Calculations with PBEsol+D3 in SIESTA 5.4.2 are used to find at which share of Ga replaced by Al the lattice parameter a of GaInN2 (R3m) comes to 3.3394 Å, within 0.0040 Å. Only the settings 0, 33.3, 66.7 and 100 % can be used.

The first run, at 0 %, gives 3.3510 Å.

The first run was at an end of the available range, and the result came out too high. This leaves settings on one side only. The next choice is 33.3 %, which gives 3.3331 Å.

Between 0 % and 33.3 % there is no further setting to try. Their results enclose 3.3394 Å, yet neither is within the tolerance. The closer one is 33.3 %, at 3.3331 Å. A linear estimate places the target near 22 %.